# Finding the pressure that gives NbNiSi (half-Heusler) a chosen Fermi velocity

For NbNiSi (half-Heusler), we searched for the pressure at which the Fermi velocity equals 3.311 ×10⁵ m/s to within 0.005 ×10⁵ m/s, using WC as implemented in Elk 10.4.9. All structures were taken from an earlier relaxation with LDA. Runs could be performed only at 0, 1.5, 3, 4.5 and 6 GPa.

The first run, at 0 GPa, gives 3.252 ×10⁵ m/s. Because the first run was made at an extreme setting and its value came out too low, the search can move in one direction only. With 1.5 GPa, the result is 3.277 ×10⁵ m/s. A straight line through the last two runs reaches the target at about 3.5 GPa. The nearest available setting is 3 GPa, which gives 3.302 ×10⁵ m/s. The last step helped but was not large enough. A run further on, at 6 GPa, gives 3.348 ×10⁵ m/s. The results at 3 GPa and 6 GPa bracket the target. A run at 4.5 GPa, in between, yields 3.326 ×10⁵ m/s. The search ends without a setting that satisfies the tolerance. Although the target of 3.311 ×10⁵ m/s falls between the results at 3 GPa and 4.5 GPa, both miss it by more than the tolerance. The nearer result is that of 3 GPa, at 3.302 ×10⁵ m/s, and interpolating linearly gives about 3.6 GPa.